## The biaxial strain in the (0001) plane that gives V2CoNiSi8 (R3m) a chosen density

Runs with rev-vdW-DF2 in CP2K determine the biaxial strain in the (0001) plane at which V2CoNiSi8 (R3m) has a density of 4.405 g/cm³, within 0.010 g/cm³. Runs are possible at -1, 0, +1 and +2 % only.

The first run, at 0 %, gives 4.371 g/cm³. The value so far is too low. Since stretching a crystal usually lowers its density, the search moves to −1 %, which gives 4.435 g/cm³. The search ends without a match. The results for −1 % and 0 %, two adjacent settings, enclose 4.405 g/cm³ but both miss the tolerance. Of the two, −1 % comes closest with 4.435 g/cm³. Interpolating linearly between them gives an estimate of about −0.5 %.